For TiSi2 (Fddd), what strain along [100] under uniaxial stress gives a mean nearest-neighbour distance of 2.5067 Å within 0.0005 Å? Calculations with LDA, done in GPAW, will tell us. Runs were not possible at arbitrary settings. We could use -2.4, -1.2, 0, +1.2 and +2.4 % and no others.

At −2.4 %, the starting point, the calculation yields 2.5033 Å. The result so far is too low. Since stretching a crystal usually moves its atoms apart, the next setting should lie on the side that corrects this, so we ran −1.2 %, which gave 2.5057 Å. That was a step the right way, yet too small. The next run is further on, at +1.2 %, and it yields 2.5115 Å. Since the target falls between what we got at −1.2 % and at +1.2 %, the next run is at 0 %, in between. The result is 2.5084 Å. No available setting gives a result within the tolerance. The neighbouring settings −1.2 % and 0 % bracket the target of 2.5067 Å, yet both miss it. Of the two, −1.2 % comes closest, at 2.5057 Å. Interpolating linearly between them, we would expect the target near −0.8 %.